Choosing from crystals that contain tantalum by elastic constant C11

The target is an elastic constant C11 of 97.8 GPa, within 10.0 GPa, among 12 crystals that contain tantalum. Each candidate's elastic constant C11 is calculated in turn with PBE in GPAW 26.7.0.

Previous calculations provide the volume per atom for all candidates, as follows:

<table>
<tr><th>candidate</th><th>structure</th><th>volume per atom (Å³)</th></tr>
<tr><td>TaNbAl2Fe4</td><td>R-3m</td><td>12.97</td></tr>
<tr><td>Ba2Ta2O7</td><td>Fd-3m</td><td>15.13</td></tr>
<tr><td>TaRuSb</td><td>half-Heusler</td><td>19.68</td></tr>
<tr><td>TaGe</td><td>zinc blende</td><td>25.13</td></tr>
<tr><td>TaWMo2</td><td>Heusler</td><td>16.35</td></tr>
<tr><td>TaNiSi</td><td>half-Heusler</td><td>15.20</td></tr>
<tr><td>LiTaRu2</td><td>Heusler</td><td>14.30</td></tr>
<tr><td>TaNbW2</td><td>P4/mmm</td><td>17.00</td></tr>
<tr><td>Ta2AsP</td><td>P-6m2</td><td>16.77</td></tr>
<tr><td>TaNbPC</td><td>P-6m2</td><td>16.52</td></tr>
<tr><td>Mg7Ta</td><td>Fm-3m</td><td>21.03</td></tr>
<tr><td>TaIr3</td><td>Cu3Au type</td><td>15.06</td></tr>
</table>

Earlier results for crystals that contain tantalum point to a rule that holds for most of them: a larger volume per atom goes with a lower elastic constant C11. The candidates were picked on that basis. For TaRuSb, the first candidate, the result is 268.8 GPa. The result is above the target, so I took TaGe, with a larger volume per atom of 25.13 Å³. It gives 98.0 GPa. This crystal is the one being sought, so the search ends after two runs.